Screening of films with (010) faces for a target electron affinity

Among 14 films with (010) faces, one with an electron affinity of 7.200 eV, within 0.100 eV, was sought. The electron affinity was calculated for one candidate at a time with the unnamed code at the r2SCAN+rVV10 level. The table below gives the band gap of each candidate, as obtained in earlier calculations.

```
candidate       crystal structure    film  band gap (eV)
ScAl2InO6(010)             P2_1/c   5.1 Å            2.8
Mg2ZnO3(010)                 Immm   4.3 Å            2.9
SrW2O6(010)                  C2/m  13.2 Å            1.7
Pb3SeS2(010)                 Immm   6.0 Å            1.9
YSc2In2N5(010)               Imm2   6.9 Å            1.2
CoP2(010)                  P2_1/c   5.5 Å            0.5
TaInO4(010)                  P2/c  11.6 Å            3.7
KCSN(010)                    Pbcm   6.6 Å            4.8
PbO2(010)                    Pbcn  14.8 Å            0.4
HgP4(010)                  P2_1/c  10.4 Å            0.7
NbVO5(010)                     Cm   7.4 Å            2.3
LiInSe2(010)               Pna2_1  17.1 Å            2.2
ZnSnAsP(010)                   Cc   4.1 Å            1.2
InAgS2(010)                Pna2_1   8.2 Å            1.6
```

Among films with (010) faces, a larger band gap has mostly been found together with a smaller electron affinity in earlier results. The choice of the next candidate is guided by this. A first calculation for Mg2ZnO3(010) gave 2.269 eV. Since the last result was too low, a candidate with a smaller band gap was taken. For PbO2(010) (0.4 eV), 7.231 eV was obtained. The search was concluded with PbO2(010), whose value of 7.231 eV meets the target of 7.200 eV. Altogether, two runs were needed.